The aim was to find the strain along [1-100] under uniaxial stress at which the shear modulus of B2PN (P3m1) reached 183.5 GPa, within 0.8 GPa. Each run was a PBEsol calculation in Quantum ESPRESSO 7.5. Runs were possible only at 0, +0.8, +1.6 and +2.4 %.

The starting point was 0 %, where the value came out as 192.6 GPa. The value from the first run, made at the edge of the available settings, was too high. This left settings on one side only. +0.8 % came next and gave 188.9 GPa. A linear estimate from the last two runs put the target at about +1.97 %, so the next run was at +1.6 %, the closest setting available. It gave 184.0 GPa. That value was close enough to 183.5 GPa, and the search stopped there, having taken three runs.